Finding a given effective electron mass among crystals of space group Pnma

Which of 9 crystals of space group Pnma has an effective electron mass of 0.208 mₑ, within 0.010 mₑ? I calculated the effective electron mass for one candidate at a time, using PBE+D3(BJ) in CP2K. For each candidate, the minimum direct gap is known from previous calculations:

```json
[
  {"candidate": "K3LiGe4", "minimum direct gap (eV)": 1.12},
  {"candidate": "Li2HIO", "minimum direct gap (eV)": 4.43},
  {"candidate": "P2S3", "minimum direct gap (eV)": 0.83},
  {"candidate": "Li2HClO", "minimum direct gap (eV)": 5.22},
  {"candidate": "P2Se3", "minimum direct gap (eV)": 0.77},
  {"candidate": "Rb3LiGe4", "minimum direct gap (eV)": 0.95},
  {"candidate": "SrSnS3", "minimum direct gap (eV)": 0.97},
  {"candidate": "Sb2Se3", "minimum direct gap (eV)": 0.80},
  {"candidate": "BiSBr", "minimum direct gap (eV)": 1.90}
]
```

In earlier results for crystals of space group Pnma, the effective electron mass was mostly larger where the minimum direct gap was larger. I took this as the guide for the search.

First candidate: K3LiGe4, giving 0.390 mₑ. The value is too high, so a smaller minimum direct gap is needed. P2Se3, at 0.77 eV, gives 0.205 mₑ. So this crystal is the one that was wanted, and no further candidates need to be checked.